**Looking through crystals of space group F-43m that contain tin for a crystal of the right Fermi velocity**

Out of 14 crystals of space group F-43m that contain tin, which one has a Fermi velocity of 8.9 ×10⁵ m/s, to within 0.3 ×10⁵ m/s? I calculated the candidates one by one with PBE in VASP 6.6.1. The mean nearest-neighbour distance values below come from earlier calculations, one for each candidate.

```
candidate  mean nearest-neighbour distance (Å)
CuPdPtSn                                  2.75
Cu2PdSn                                   2.71
Ni2PdSn                                   2.66
Ni2CuSn                                   2.60
MnInNiSn                                  2.88
NiCuAgSn                                  2.72
InAu2Sn                                   3.07
CoCuAgSn                                  2.72
CuAgAuSn                                  2.87
Au2PdSn                                   2.89
Co2AgSn                                   2.70
AgAu2Sn                                   2.95
CoAuPtSn                                  2.79
CuAuPtSn                                  2.80
```

To choose the next candidate, it helps that for crystals of space group F-43m that contain tin a larger mean nearest-neighbour distance has mostly gone with a higher Fermi velocity in earlier results.

I started with CoCuAgSn, whose Fermi velocity comes out as 4.2 ×10⁵ m/s. The value is below the target. A crystal with a larger mean nearest-neighbour distance is needed, so I took AgAu2Sn (mean nearest-neighbour distance of 2.95 Å), and it gives 9.4 ×10⁵ m/s. The linear estimate from the last two results is a mean nearest-neighbour distance of roughly 2.93 Å. Au2PdSn, with 2.89 Å, is the closest of those left, and its result is 8.9 ×10⁵ m/s. This crystal matches the target within tolerance, which ends the search.